# Which crystal fits? A target transverse speed of sound among crystals of space group Cm that contain arsenic

We search 14 crystals of space group Cm that contain arsenic for a transverse speed of sound of 2.62 km/s, within 0.06 km/s. Each candidate needs its own calculation. These use MACE-MPA-0 in MACE 0.3.16.

Earlier calculations give the mean nearest-neighbour distance of every candidate. These values are listed below.

```
candidate       mean nearest-neighbour distance (Å)
In12BiSb4AsP6                                 2.646
Al3B3Bi2SbAs3                                 2.254
AlGa2In2Sb3As2                                2.589
AlB5As2P4                                     2.016
Al3AsP2                                       2.391
Nb2AsP3                                       2.498
Al2InAs3                                      2.505
Al2GaIn3Sb4As2                                2.627
AlGa3InAs4N                                   2.307
AlGa3In2As3P3                                 2.453
Al5As4P                                       2.438
Al4In2Sb3As3                                  2.572
Al3In2SbAs4                                   2.530
GaIn2As3                                      2.580
```

Among crystals of space group Cm that contain arsenic, a larger mean nearest-neighbour distance mostly goes with a lower transverse speed of sound. This is known from earlier results. It guides the choice of candidates.

AlGa3In2As3P3 is calculated first. Its transverse speed of sound is 2.71 km/s. The last result is too high. We therefore try Al2InAs3, whose mean nearest-neighbour distance of 2.505 Å is larger. This gives 2.61 km/s. The result is close enough to the target. This crystal is the answer.